Calculations with VASP, using PBEsol, are performed candidate by candidate in order to find which of 13 crystals that contain sulfur has a band gap of 1.7 eV, within 0.1 eV.

From earlier work, the formation energy is available for each of the candidates, and is collected in the following table.

\begin{tabular}{lrr}
\hline
candidate & structure & formation energy (eV/atom) \\
\hline
Al4Cu4Te3SeS4 & P1 & -0.56 \\
K6SeS2 & I4/mmm & -1.08 \\
ZnHg2SeS2 & P1 & -0.36 \\
Cd8Te3Se4S & R3m & -0.48 \\
Mg2ZnCdSeS3 & Amm2 & -0.99 \\
LaLuGa2S6 & P4/mmm & -0.92 \\
YAlS3 & R32 & -1.51 \\
Hg5TeSeS3 & Imm2 & -0.16 \\
BaZrPb2S7 & Imma & -0.69 \\
CdPb5S6 & C2/m & -0.54 \\
TaRe3Te4S4 & R3m & -0.50 \\
ZrTi2MoS8 & C2/m & -1.19 \\
ZrSO & P-4m2 & -2.09 \\
\hline
\end{tabular}

Which candidate to try is decided with reference to crystals that contain sulfur, for which earlier work shows that a higher formation energy is mostly accompanied by a smaller band gap.

1. For Cd8Te3Se4S, the first crystal calculated, the band gap is 0.2 eV.
2. This is too low, so a crystal with a lower formation energy is taken next: YAlS3, whose formation energy is -1.51 eV/atom. It gives 1.7 eV.

This is the crystal that was sought, and the search ends after two runs.